# Target density of Ge2SnN4 (Imma): scan over biaxial strain in the (001) plane

The aim was to find the biaxial strain in the (001) plane at which the density of Ge2SnN4 (Imma) reached 6.60 g/cm³, within 0.01 g/cm³. This was answered with PBE calculations in VASP. Only the settings -0.75, 0, +0.75 and +1.5 % were available for the runs.

The search began at 0 %, which gave 6.66 g/cm³. With the value so far too high, the search moved to the side indicated by the physics, because stretching a crystal usually lowers its density. The run at +1.5 % gave 6.54 g/cm³. A linear estimate from the last two runs put the target at about +0.75 %. The run was made at +0.75 %, the nearest available, and gave 6.60 g/cm³. This was within the tolerance, and the search ended after three runs.

The table below records every run in the order in which it was carried out.

```
strain (%)  density (g/cm³)
0                      6.66
1.5                    6.54
0.75                   6.60
```